A search among crystals that contain zirconium for a wanted formation energy

The task is to find, among 10 crystals that contain zirconium, one whose formation energy equals -3.30 eV/atom within 0.10 eV/atom. Calculations with r2SCAN in VASP are done one candidate at a time.

Earlier calculations give the mean nearest-neighbour distance for every candidate. The following table lists them.

| candidate | structure | mean nearest-neighbour distance (Å) |
|---|---|---|
| ZrMnO3 | R3c | 2.062 |
| ZrHfO4 | P2_1/c | 2.083 |
| Zr2HfMoC4 | Cm | 2.260 |
| ZrHf5N4 | Pm | 2.261 |
| BaZrO3 | cubic perovskite | 2.281 |
| Zr4Hf2C3N3 | Cm | 2.289 |
| KSrZrNbO6 | F-43m | 2.177 |
| ZrZn2 | cubic Laves | 2.746 |
| Zr2SN2 | P-3m1 | 2.275 |
| Zr3SiO8 | Amm2 | 1.912 |

Among crystals that contain zirconium, a larger mean nearest-neighbour distance mostly goes with a higher formation energy. We use this to guide the search.

We begin with ZrHf5N4. The result is -1.68 eV/atom. The value is too high. A smaller mean nearest-neighbour distance is called for, so ZrMnO3 comes next (2.062 Å). The result is -3.03 eV/atom. Too high. We move to a smaller mean nearest-neighbour distance and select Zr3SiO8, with 1.912 Å. There the value is -3.35 eV/atom. This is the crystal we were looking for.